## Biaxial strain in the (0001) plane as a means of setting the maximum atomic spin moment of Fe3Co2Ni (P-3m1)

The aim is to find the biaxial strain in the (0001) plane that brings the maximum atomic spin moment of Fe3Co2Ni (P-3m1) to 2.718 μB with a tolerance of 0.004 μB. Calculations are carried out at the PBEsol level in FLEUR. No settings other than 0, +0.75, +1.5 and +2.25 % were included in the calculations.

An initial run at +1.5 % yields 2.748 μB. With the result too high and only one point available, the trend cannot be inferred, so we also calculate at 0 %, obtaining 2.692 μB. A linear estimate from the two latest runs gives approximately +0.70 %. Running at the nearest available setting, +0.75 %, yields 2.720 μB. As this matches 2.718 μB within the tolerance, the procedure is complete after three runs.